Which of 12 crystals of three elements has a refractive index of 2.155, to within 0.050? We calculate the refractive index for one candidate at a time, using PBEsol in the unnamed code. From earlier calculations we have the band gap for each candidate. These values are shown below.

| candidate | band gap (eV) |
|---|---|
| Cs3KF4 (Pm-3m) | 5.17 |
| MgPb2Br6 (P-31m) | 2.14 |
| ScTlS2 (P6_3/mmc) | 0.76 |
| Lu3YO6 (Cm) | 3.99 |
| B4PN3 (P-43m) | 1.52 |
| In2TeS4 (I4/m) | 1.40 |
| Si5SnN8 (Pm) | 2.94 |
| Al4GaP5 (R3m) | 1.40 |
| Al5InAs6 (P31m) | 1.47 |
| ZnGa2Se4 (I-4) | 1.45 |
| Ba3As2O8 (R-3m) | 4.32 |
| Ge3SnO8 (C2) | 2.79 |

Earlier results for crystals of three elements show that band gap and refractive index mostly move in opposite directions, so that a larger band gap tends to go with a smaller value of refractive index. We use this to guide the choice among the candidates. We start with Al4GaP5, for which the calculation gives 2.956. Since the result is too high, we choose Si5SnN8, whose band gap of 2.94 eV is larger. The calculation gives 2.161. With this result the search ends, since the crystal matches the target of 2.155.